Here we ask which of 11 crystals that contain tin comes within 0.1 eV of a minimum direct gap of 2.2 eV. Calculations with r2SCAN in VASP are run for one candidate after another.

For every candidate, the mean atomic mass is known in advance and listed below.

| candidate | mean atomic mass (u) |
|---|---|
| MgSnO3 (P4mm) | 38.20 |
| Zr2SiSnO8 (Imm2) | 38.10 |
| Cd4SiSnO8 (F-43m) | 51.74 |
| MgSnPb2Te4 (P2/m) | 133.48 |
| NaYSn2O6 (P4/mmm) | 44.53 |
| CaSnO3 (cubic perovskite) | 41.36 |
| BaTi2SnO6 (Amm2) | 44.78 |
| Ge3Sn2Te3S2 (Cm) | 90.22 |
| Sn4PbTe3S2 (I4mm) | 112.90 |
| Ge4SnTe4Se (R3m) | 99.86 |
| ZrSi3GeSnN8 (R3m) | 34.21 |

Among crystals that contain tin, a higher mean atomic mass usually goes with a smaller minimum direct gap, according to earlier results. This helps us decide which candidate to try next.

We begin with Zr2SiSnO8, which gives 3.1 eV. The result is above the target. We therefore move to a higher mean atomic mass and try BaTi2SnO6 (44.78 u), which gives 2.2 eV. This is the crystal that meets the target, found after two runs.